# Screening crystals that contain indium for a wanted Young's modulus

Which of these 16 crystals that contain indium has a Young's modulus of 305 GPa, give or take 10 GPa? We go through them one by one, computing the Young's modulus with PET-MAD-S 1.6+D3(BJ) in UPET.

Here is the mean nearest-neighbour distance for each candidate, taken from earlier calculations:

```json
[
  {"candidate": "In3As2P", "structure": "P3m1", "mean nearest-neighbour distance (Å)": 2.5852},
  {"candidate": "Ga2In2Se3S", "structure": "P3m1", "mean nearest-neighbour distance (Å)": 2.5278},
  {"candidate": "Al5In3As2P6", "structure": "C2", "mean nearest-neighbour distance (Å)": 2.4127},
  {"candidate": "YAl2Ga4InN8", "structure": "Pm", "mean nearest-neighbour distance (Å)": 1.9382},
  {"candidate": "In4Se3S", "structure": "Pm", "mean nearest-neighbour distance (Å)": 2.6010},
  {"candidate": "Y2Sc2InN5", "structure": "C2/m", "mean nearest-neighbour distance (Å)": 2.2674},
  {"candidate": "Al2InP3", "structure": "I-4m2", "mean nearest-neighbour distance (Å)": 2.3959},
  {"candidate": "Al4In3As2P5", "structure": "Cm", "mean nearest-neighbour distance (Å)": 2.4184},
  {"candidate": "GaInS2", "structure": "Pm", "mean nearest-neighbour distance (Å)": 2.3669},
  {"candidate": "Y2ScInN4", "structure": "R3m", "mean nearest-neighbour distance (Å)": 2.3422},
  {"candidate": "YSc3In2N6", "structure": "Pmm2", "mean nearest-neighbour distance (Å)": 2.2645},
  {"candidate": "In4SbAs2P", "structure": "Cm", "mean nearest-neighbour distance (Å)": 2.6068},
  {"candidate": "AlGaIn2S6", "structure": "R3", "mean nearest-neighbour distance (Å)": 2.4381},
  {"candidate": "Ga2InSb3", "structure": "P3m1", "mean nearest-neighbour distance (Å)": 2.6799},
  {"candidate": "AlGaIn2As2P2", "structure": "Fmm2", "mean nearest-neighbour distance (Å)": 2.4437},
  {"candidate": "LuScInN3", "structure": "Imm2", "mean nearest-neighbour distance (Å)": 2.2797}
]
```

For crystals that contain indium, earlier results show that the mean nearest-neighbour distance and the Young's modulus mostly move in opposite directions, with a larger mean nearest-neighbour distance going along with a lower Young's modulus, and that guides the search. Our first pick is In4SbAs2P. It comes out at 64 GPa. Since that is too low, YSc3In2N6, with a smaller mean nearest-neighbour distance of 2.2645 Å, is next. Result: 301 GPa. With 301 GPa, YSc3In2N6 meets the target of 305 GPa. The search took two runs.